Which of the films with (11-20) faces that contain tin has the wanted electron affinity

We search 10 films with (11-20) faces that contain tin for an electron affinity of 3.3 eV, with a tolerance of 0.1 eV. Candidates are calculated one by one using r2SCAN in the unnamed code.

Previous calculations provide the band gap of each candidate. The table lists them.

```
candidate,crystal structure,film,band gap (eV)
Si2Ge3Sn(11-20),P3m1,"8.0 Å, H-capped",1.4
GeSn3(11-20),P3m1,"9.1 Å, H-capped",1.0
SnPbTeS(11-20),R3m,11.0 Å,0.6
Si2GeSn(11-20),R3m,"10.3 Å, H-capped",1.3
GeSn5C4(11-20),R3m,3.7 Å,0.9
Si3Ge2SnC2(11-20),P3m1,9.0 Å,0.2
CdSnO3(11-20),R3c,8.3 Å,1.2
SiSn2C(11-20),R3m,3.8 Å,0.5
Si3Sn(11-20),R3m,"10.2 Å, H-capped",1.2
Li2SnN2(11-20),P-3m1,8.1 Å,0.9
```

Within films with (11-20) faces that contain tin, earlier results show that the electron affinity is mostly smaller when the band gap is larger. Candidates are chosen with this in mind.

First we calculate Si3Ge2SnC2(11-20): the electron affinity is 4.7 eV.

This is too high, so the next candidate has a larger band gap: GeSn5C4(11-20), with 0.9 eV. It gives 4.2 eV.

Since the value is above the target, the next choice is Si2Ge3Sn(11-20), whose band gap is larger at 1.4 eV. The result is 3.3 eV.

The result matches the target of 3.3 eV, so this is the crystal sought. The search ends after three runs.